We look for a shear modulus of 40.32 GPa, within 1.00 GPa, among 11 crystals of space group F222, calculating one candidate at a time with SevenNet-0 in SevenNet. Each candidate's formation energy is known from earlier calculations and is shown below.

| candidate | formation energy (eV/atom) |
|---|---|
| ScVGe4 | −0.3407 |
| TiVSi4 | −0.5320 |
| TiNbGe4 | −0.4268 |
| TiMoSi2Ge2 | −0.4260 |
| TiVGe4 | −0.3349 |
| TiNbSi4 | −0.5888 |
| ZrVGe4 | −0.3524 |
| LuVGe4 | −0.2768 |
| Hf3Co4Ni2Si6 | −0.7905 |
| HfCoNiSi2 | −0.7890 |
| TiWSi2Ge2 | −0.3766 |

Among crystals of space group F222, a higher formation energy mostly goes with a lower shear modulus, according to earlier results. This helps us choose. Starting with TiMoSi2Ge2, we get a shear modulus of 45.07 GPa. The result is above the target, so we move to a higher formation energy. The crystal ScVGe4, at −0.3407 eV/atom, gives 33.59 GPa. The last two results give a linear estimate of about −0.3907 eV/atom for the formation energy. Of the remaining crystals, TiWSi2Ge2, at −0.3766 eV/atom, is nearest, and it gives 56.27 GPa. A linear estimate from the last two results points to a formation energy near −0.3514 eV/atom. The closest remaining candidate is ZrVGe4, at −0.3524 eV/atom, which gives 40.59 GPa. This is the crystal we were looking for.